Which of 11 crystals that contain zirconium has a mean nearest-neighbour distance of 2.5400 Å, within 0.0090 Å? We calculate the mean nearest-neighbour distance with r2SCAN+D3(BJ) in VASP, one candidate at a time.

Each candidate comes with a known mean atomic mass, shown in this table.

```
candidate	structure	mean atomic mass (u)
ZrSnSe2S2	Cm	72.00
ZrTiSeS3	P3m1	52.37
Zr3TaTe8	P2/m	122.95
Zr2HfS6	P-31m	61.48
ZrHfTiTe2Se4	Cm	98.74
ZrTaSe4	P-3m1	98.01
ZrTeSe	P6_3mc	99.27
ZrHfSe2S2	P3m1	81.96
Zr3Se4S2	P-3m1	72.63
ZrSe3	P2_1/m	82.03
Zr3SnS8	Cm	54.07
```

To choose the next candidate, we use a trend seen in earlier results for crystals that contain zirconium: those with a higher mean atomic mass mostly have a larger mean nearest-neighbour distance.

The first candidate is Zr3TaTe8, and its mean nearest-neighbour distance comes out as 2.8590 Å.

The value is too high, so we choose ZrTiSeS3, which has a lower mean atomic mass of 52.37 u. The calculation gives 2.5132 Å.

From a linear estimate based on the last two runs, the target should lie at a mean atomic mass near 57.84 u. The closest candidate left is Zr2HfS6, with 61.48 u. Its result is 2.5413 Å.

The result is within the tolerance, and this crystal is the one the search was after.